The aim here is to find the strain along [100] under uniaxial stress at which In4B4Sb5As3 (Pmm2) has a transverse strain of 0.444 % to within 0.040 %. We address this with r2SCAN in VASP. Runs are available at -1.5, -0.75, +0.75 and +1.5 % and at no other settings.

A first run at -0.75 % returns 0.226 %. The value so far is too low. Since a crystal that is stretched in one direction usually shrinks across it, the next run moved to -1.5 %, which gave 0.444 %. This is within the tolerance of the target value, so the search ends here after two runs.